The search covers 10 crystals that contain sulfur and seeks a minimum direct gap of 0.970 eV, within 0.070 eV. Each step is one RPBE calculation in VASP. The geometries come from a prior relaxation with PBEsol.

The mean atomic mass of each candidate is already known:

```
candidate          mean atomic mass (u)
Pb5Se4S (I4/mmm)                  138.4
Sn4SeS7 (R3m)                      64.9
ScAgS2 (R3m)                       54.2
Ca6SeSO4 (P-3m1)                   34.6
Pb5Te2Se2S (R3m)                  148.1
Sr2MgB2S6 (C2/m)                   37.6
ZrHfS4 (P-4m2)                     66.3
Hf4SeS7 (R3m)                      84.8
CaCrS4 (I4_1/amd)                  36.7
Na2SO4 (Fddd)                      20.3
```

For crystals that contain sulfur, a higher mean atomic mass has mostly gone with a smaller minimum direct gap in earlier results, and the choice follows this.

1. Sn4SeS7 is calculated first and gives 1.044 eV.
2. Since the value is too high, the next candidate has a higher mean atomic mass: ZrHfS4, with 66.3 u. Result: 0.970 eV.

The search is over: this is the crystal sought. Total: two runs.